The pressure at which NaAu2Br2Cl (P3m1) reaches a given volume per atom

This part of the data set asks at which pressure the volume per atom of NaAu2Br2Cl (P3m1) reaches 23.7 Å³, within 0.1 Å³. The answer comes from calculations with PBE in VASP. The data set contains runs for 0, 0.5, 1 and 2 GPa, and for no other settings.

The search starts at 0 GPa, where the result is 24.5 Å³. At this point the value is too high. The search continues on the side given by the fact that pressure lowers the volume per atom, which leads to 1 GPa and a result of 23.7 Å³. The run at 1 GPa gives 23.7 Å³, which meets the target of 23.7 Å³. In all, two runs were made.